### Finding the pressure that gives MoSi2 (I4/mmm) a chosen lattice parameter c

At what pressure does the lattice parameter c of MoSi2 (I4/mmm) reach 7.7141 Å, to within 0.0080 Å? We answer this with calculations using PBEsol in VASP. The choice is restricted to 0, 5, 10 and 15 GPa, since these are the only settings at which a run can be made.

Our first calculation is made at 15 GPa. It gives 7.6911 Å. So far the value is too low. Physics gives a clear hint here: pressure usually shortens the lattice parameters. Following that hint, we move to 5 GPa and obtain 7.7753 Å.

By a straight-line estimate from the two latest runs, we need about 12.3 GPa. The closest setting is 10 GPa, which gives 7.7313 Å. No available setting meets the tolerance. The neighbours 10 GPa and 15 GPa bracket 7.7141 Å, yet both miss it by too much. The best we can offer is 10 GPa, which gives 7.7313 Å. Interpolating linearly between them puts the target at roughly 12.1 GPa.